# Selecting from crystals that contain hafnium by their band gaps

The search concerns 9 crystals that contain hafnium, and the goal is a band gap of 0.716 eV, within 0.100 eV. With LDA in Quantum ESPRESSO, the candidates are calculated one at a time. Relaxation of the crystal structures had been carried out with PBE before the present calculations. Already available for all candidates is the mean atomic mass, listed in the following table.

```json
[
  {"candidate": "Hf2NiRu", "structure": "P4/mmm", "mean atomic mass (u)": 129.19},
  {"candidate": "Hf3SiO8", "structure": "C2/m", "mean atomic mass (u)": 57.63},
  {"candidate": "HfTa2C3", "structure": "P-3m1", "mean atomic mass (u)": 96.07},
  {"candidate": "HfMoO5", "structure": "Pmn2_1", "mean atomic mass (u)": 50.63},
  {"candidate": "Hf3TiCN3", "structure": "I4mm", "mean atomic mass (u)": 79.67},
  {"candidate": "ZrHfTi2S8", "structure": "P2", "mean atomic mass (u)": 51.83},
  {"candidate": "BaSrHfTiO6", "structure": "Pmm2", "mean atomic mass (u)": 54.73},
  {"candidate": "ZrHfO4", "structure": "I4_1/a", "mean atomic mass (u)": 55.62},
  {"candidate": "ZrHfMo2N4", "structure": "P-6m2", "mean atomic mass (u)": 64.71}
]
```

Earlier results for crystals that contain hafnium show that those with a higher mean atomic mass mostly have a smaller band gap. This trend guides the choice of candidates.

The first candidate is Hf3TiCN3, whose band gap comes out at 0.000 eV.

Since the value falls short of the target, the search moves to ZrHfMo2N4, whose mean atomic mass of 64.71 u is lower. Its result is 0.000 eV.

Being too low, the value points to a lower mean atomic mass. Accordingly, ZrHfTi2S8 (51.83 u) is calculated next, giving 0.478 eV.

The result lies below the target. The next candidate therefore has a lower mean atomic mass, namely HfMoO5 at 50.63 u, and gives 0.738 eV.

Here the target of 0.716 eV is met, and the crystal in question has been found after four runs.